Goal: a band gap of 3.4 eV, within 0.1 eV, among 9 crystals of space group Pmn2_1 that contain oxygen. Method LDA, program SIESTA, one crystal per run.

Table of candidates with mean atomic mass, known in advance:

\begin{tabular}{lr}
\hline
candidate & mean atomic mass (u) \\
\hline
NbRuO4 & 43.00 \\
WSnO5 & 54.65 \\
HfSnO4 & 60.20 \\
Li3PO4 & 14.47 \\
SnSiO4 & 35.13 \\
Li3VO4 & 16.97 \\
Li2CdGeO4 & 32.86 \\
TaNbO5 & 50.55 \\
Li2CdSiO4 & 27.30 \\
\hline
\end{tabular}

For crystals of space group Pmn2_1 that contain oxygen, earlier results give a trend: where the mean atomic mass is higher, the band gap is mostly smaller. The choice of candidates follows this.

1. Start with Li3PO4: 6.2 eV.
2. Too high, so the search moves to a higher mean atomic mass. SnSiO4, with 35.13 u, gives 1.9 eV.
3. A line through the last two points gives mean atomic mass near 27.92 u. Li2CdSiO4, at 27.30 u, is nearest. Result 3.0 eV.
4. This is too low, so the next candidate has a lower mean atomic mass: Li3VO4, with 16.97 u. It gives 4.0 eV.

End of search, no crystal found. Bounds on mean atomic mass implied by the results and the guiding rule: 16.97 u to 27.30 u. No untried candidate lies inside these bounds. Closest: Li2CdSiO4 (3.0 eV).